It is to be determined which of 9 crystals that contain oxygen reaches a mean nearest-neighbour distance of 1.612 Å, with a tolerance of 0.020 Å. The calculations are run one candidate at a time in VASP, with r2SCAN. For each candidate, the mean atomic mass is known beforehand. These values are listed here.

```
candidate,structure,mean atomic mass (u)
La2Y2Al2O9,P3m1,44
BaAg2O2,P-3m1,77
MgHfAl2O6,P-3m1,35
ScInO3,P6_3/mmc,42
TiIrW2O8,Cmm2,61
HfGeO4,P4/mmm,53
La2Mn2Se2O3,I4/mmm,66
SiO2,P1,20
Si3GeO8,Pmmm,24
```

Previous calculations on crystals that contain oxygen mostly show a larger mean nearest-neighbour distance for those with a higher mean atomic mass. The search was guided accordingly.

First, La2Y2Al2O9 is tried, giving 2.141 Å. The value lies above the target, and a candidate with a lower mean atomic mass is taken: SiO2 (20 u), which gives 1.613 Å. The target of 1.612 Å is met within the tolerance, so this crystal is the one that was looked for.